**Searching among crystals that contain phosphorus for a target effective electron mass**

The search covers 10 crystals that contain phosphorus, of which one with an effective electron mass of 0.22 mₑ, to within 0.01 mₑ, is required. Each candidate is calculated individually with LAK in VASP 6.6.1.

The band gap of each candidate is known from earlier calculations and is listed below.

| candidate | band gap (eV) |
|---|---|
| B2PN (P-4m2) | 1.1 |
| Al2InAsP2 (P3m1) | 1.5 |
| Al2In3P5 (I-4m2) | 2.1 |
| Al2InP3 (P3m1) | 2.0 |
| InB2PN2 (P3m1) | 0.8 |
| GaBPN (P3m1) | 1.0 |
| TaRuP (half-Heusler) | 1.0 |
| Al4PN3 (Pm-3m) | 1.4 |
| K5PS4Cl2 (Amm2) | 3.0 |
| In4SbAsP2 (P-42m) | 0.3 |

Earlier results for crystals that contain phosphorus show that those with a larger band gap mostly have a larger effective electron mass, and this guides the choice of candidates.

1. For Al4PN3, the first candidate, the calculation yields 0.28 mₑ.
2. Since the value exceeds the target, the next candidate should have a smaller band gap. The choice falls on GaBPN (1.0 eV), which gives 0.24 mₑ.
3. Drawing a straight line through the two most recent results, the target corresponds to a band gap of approximately 0.8 eV. The closest remaining candidate is InB2PN2, at 0.8 eV, which gives 0.23 mₑ.

Accordingly, this is the crystal that was looked for, and no further candidates need be examined.